### Search over biaxial strain in the (0001) plane for the in-plane stress of Ca4Li2ZnCd (R-3m)

Calculations with PET-MAD-S 1.6 in UPET were used to find the biaxial strain in the (0001) plane at which the in-plane stress of Ca4Li2ZnCd (R-3m) came to -0.85 GPa, to within 0.20 GPa. Runs were available for -3, -1.5, +1.5 and +3 %, and only for these.

Starting at +3 %, the calculation returned 1.61 GPa.

+1.5 % was run next and gave 0.86 GPa. It lay on the side indicated by physics, since more stretching needs more tensile stress and the value so far had been too high.

A straight line through the last two runs reached the target at about -1.9 %. The nearest available setting was -1.5 %, which gave -0.87 GPa.

Since this met the target within the tolerance, the search was complete after three runs.